Goal: find the biaxial strain in the (0001) plane at which the maximum zone-centre phonon frequency without LO shift of MoSiC2 (P6_3mc) is 808.89 cm⁻¹, give or take 4.00 cm⁻¹. The calculations are done with PBE in the unnamed code. Only a fixed set of settings is available for runs, namely -2, -1, 0, +1 and +2 %.

Starting at 0 %, we get 760.17 cm⁻¹. The value is too low, but one run does not show the direction. We try +1 % next and get 733.55 cm⁻¹. A linear estimate from the last two runs gives about -1.8 %. The nearest setting we can use is -2 %, and it gives 809.66 cm⁻¹. This falls inside the tolerance, so the search is finished.

Below is the complete run log for this search, in the order the runs were made.

```
strain (%)  max. phonon at Γ, no LO shift (cm⁻¹)
0                                         760.17
1                                         733.55
-2                                        809.66
```